How the pressure controls the density of TiAl (P4/mmm)

Our question concerns TiAl (P4/mmm): what pressure brings its density to 4.392 g/cm³, give or take 0.030 g/cm³? To find out, we run LDA calculations in CP2K 2026.2. For this task, the runs have been set up at 0, 5, 10, 15 and 20 GPa and at no other settings.

Our first run is at 0 GPa, and it comes out at 4.087 g/cm³. Our current result is too low, and we know that pressure raises the density. This tells us which side of the range to search, and the next run, with 10 GPa, gives 4.378 g/cm³. This lies within the tolerance of the target, so the search ends here.